The biaxial strain in the (0001) plane is sought at which SiSnC2 (P3m1) has a density of 5.37 g/cm³, to within 0.01 g/cm³. The density is calculated with PET-OMat-S using UPET 0.3.1. Runs can be performed at -1.6, -0.8, 0, +0.8 and +1.6 %, and at no other setting.

Run 1 is made at 0 % and gives 5.29 g/cm³.

It is known that stretching a crystal usually lowers its density. As the value was too low, the search moved to -1.6 %, and the result was 5.44 g/cm³.

From a straight line through the two latest runs, the target lies at about -0.85 %. The nearest setting available is -0.8 %. It gives 5.37 g/cm³.

This is within the tolerance, and the search was stopped after three runs.